## Searching crystals of space group I-42d that contain sulfur for a target elastic constant C33

Which of 10 crystals of space group I-42d that contain sulfur reaches an elastic constant C33 of 28.0 GPa, within 3.0 GPa? We answer this with PET-OMAD-S in UPET, calculating one candidate at a time.

Each candidate already has a formation energy from earlier calculations. The table collects these values.

```
candidate  formation energy (eV/atom)
ZnBi2S4                       -0.4500
NaAlS2                        -1.2115
CuInS2                        -0.5096
NaInS2                        -0.8633
NaGaS2                        -0.9652
InAgS2                        -0.4305
AlAgS2                        -0.7601
GaCuS2                        -0.6169
RbInS2                        -0.9220
LiInS2                        -0.9488
```

In earlier results, crystals of space group I-42d that contain sulfur whose formation energy is higher mostly show an elastic constant C33 that is higher. The choice of candidates relies on this. AlAgS2 comes first and gives an elastic constant C33 of 84.6 GPa. The result exceeds the target. We pick NaAlS2, with a lower formation energy of -1.2115 eV/atom, and obtain 28.5 GPa. This is the crystal the search looks for, so the search stops.